Which biaxial strain in the (100) plane brings the density of ZnGeSn2O4 (Cm) to 5.22 g/cm³? We accept anything within 0.02 g/cm³. To find out, we run PBE in VASP 6.6.1. There are runs at -2.4, -1.2, 0, +1.2 and +2.4 %. Those are the only settings we can use.

The first run is at -2.4 %. It gives 5.57 g/cm³. Right now we are too high. From physics, stretching a crystal usually lowers its density. So the next run should use 0 %. That run gives 5.33 g/cm³. Draw a straight line through the last two runs. It hits the target at about +1.1 %. The nearest setting we can use is +1.2 %, and it gives 5.21 g/cm³. That result falls inside the tolerance. The search ends here, with three runs in total.